# Screening crystals of space group Pnma for a chosen minimum direct gap

Our goal is a crystal with a minimum direct gap of 8.1 eV, allowing 0.2 eV either way. There are 12 crystals of space group Pnma to choose from, and each calculation, done with r2SCAN in VASP, covers one of them. Keep in mind that the geometries come from an earlier relaxation with PBE. Each candidate's mean atomic mass is known in advance and listed here.

| candidate | mean atomic mass (u) |
|---|---|
| CaF2 | 26.0 |
| LaInO3 | 60.3 |
| Li2HIO | 31.6 |
| CuSbSe2 | 85.8 |
| KNaSe | 47.0 |
| LaYO3 | 55.2 |
| Sc2PbTe4 | 115.4 |
| Na2S | 26.0 |
| PbZrO3 | 69.3 |
| ScAlO3 | 24.0 |
| Ca2Sn | 66.3 |
| ZnTeO4 | 42.8 |

This trend holds for crystals of space group Pnma in earlier results: a higher mean atomic mass mostly comes with a smaller minimum direct gap. It helps us decide which candidate to try. We start with CuSbSe2, which gives 0.8 eV. Being below the target, the result points to a lower mean atomic mass. For CaF2 (mean atomic mass 26.0 u), the calculation gave 8.2 eV. That matches the target of 8.1 eV, so the search ends with this crystal.